## Which thickness of a hydrogen-capped film with (11-20) faces gives SiC (wurtzite) the wanted minimum direct gap

This search sought the thickness of a hydrogen-capped film with (11-20) faces giving SiC (wurtzite) a minimum direct gap of 4.2 eV, within 0.1 eV. All runs used r2SCAN with VASP. Runs were possible only at 4.6, 6.2, 7.7 and 9.2 Å.

The first run, at 6.2 Å, gave 3.8 eV.

The value was below the target. With a single run the direction was unknown, so a second run followed at 7.7 Å, giving 3.5 eV.

The direction was wrong, so the search turned to 4.6 Å, which gave 4.1 eV.

As this lay within the tolerance, the search stopped here, having used three runs.